### Matching a desired maximum zone-centre phonon frequency without LO shift within crystals that contain niobium

The aim is to identify, from 12 crystals that contain niobium, a crystal whose maximum zone-centre phonon frequency without LO shift equals 255.80 cm⁻¹ with a tolerance of 30.00 cm⁻¹. Candidates are calculated one after another with PBEsol in VASP. The table below gives the volume per atom of each candidate, taken from previous calculations.

| candidate | volume per atom (Å³) |
|---|---|
| TiNbRu6 (P4/mmm) | 14.0 |
| NbFeP (half-Heusler) | 13.9 |
| Nb5WMo4 (P4/mmm) | 16.3 |
| Li2TaNbO6 (Amm2) | 13.9 |
| LaNbSi2O8 (I-4m2) | 11.8 |
| NbAl2Ru (I-4m2) | 15.0 |
| NbAl2Ni (I-4m2) | 14.4 |
| TiNb3N4 (Pm-3m) | 10.2 |
| ZrNbO4 (P-4m2) | 10.7 |
| TaNb (Cmmm) | 17.7 |
| Ta2NbSi6 (C222) | 14.3 |
| KNbO3 (R-3) | 15.0 |

The choice of candidates is guided by the observation, from earlier results for crystals that contain niobium, that a larger volume per atom tends to coincide with a lower maximum zone-centre phonon frequency without LO shift.

TaNb is calculated first and gives 167.39 cm⁻¹. As this falls short of the target, a crystal with a smaller volume per atom is chosen next: Nb5WMo4, with 16.3 Å³, which gives 262.07 cm⁻¹. As this matches the target within the tolerance, the crystal sought has been found and the search terminates.